To find the pressure that brings the lattice parameter a of ZnSe (zinc blende) to 5.653 Å (within 0.002 Å), I ran a series of Stillinger-Weber calculations in LAMMPS. Runs are only possible at 0, 0.5, 1 and 1.5 GPa, so I'll stick to those.

My first run was at 0 GPa, which gives 5.669 Å. So far the value is too high. We know that pressure usually shortens the lattice parameters, so the next setting I tried was 0.5 GPa. It gave 5.654 Å. Since this is within the tolerance, I ended the search here.